The task is to find which of 11 crystals that contain chromium has a band gap of 1.25 eV, within 0.10 eV. The band gap is calculated for one candidate at a time with HSEsol in VASP. Geometry relaxation had been carried out with r2SCAN and was not repeated here. Candidates and their known mean atomic masses:

| candidate | structure | mean atomic mass (u) |
|---|---|---|
| VCrO4 | Cmcm | 27.82 |
| ZrHfCrN3 | P3m1 | 60.62 |
| Cr5Te8 | C2/m | 98.52 |
| CrPO4 | Cmcm | 24.49 |
| CrB3 | R-3m | 21.11 |
| CrF2 | P2_1/c | 30.00 |
| NaCrSe2 | R-3m | 58.23 |
| Sr2CrN3 | P-1 | 44.88 |
| CrAsO4 | Cmcm | 31.82 |
| ZrCrO3 | Pnma | 38.24 |
| NbCrO4 | I-4m2 | 34.82 |

In earlier results for crystals that contain chromium, mean atomic mass and band gap mostly change in opposite directions. Candidates are chosen accordingly.

The search starts with VCrO4, which gives 3.02 eV.

Above target. Next is NaCrSe2, with a higher mean atomic mass (58.23 u). Result: 1.28 eV.

The crystal therefore matches the target, and no further candidates are needed.